Question: at which pressure does the minimum direct gap of SnSiO4 (Cmmm) reach 4.086 eV, within 0.020 eV? I answer it with HSE06 calculations in VASP. The geometries come from an earlier relaxation with PBE. Runs are possible at 0, 2, 4 and 8 GPa only, so I have to work with those points.

Run 1, at 0 GPa, gives 3.630 eV. My first run was at one end of the range of settings, and its value came out too low. That leaves only settings on one side, so I ran 4 GPa next. It gives 3.861 eV.

Taking the last two points as a straight line puts the target at roughly 7.9 GPa, so I go to 8 GPa, the nearest setting. It gives 4.080 eV. This is close enough to 4.086 eV, and the search ends.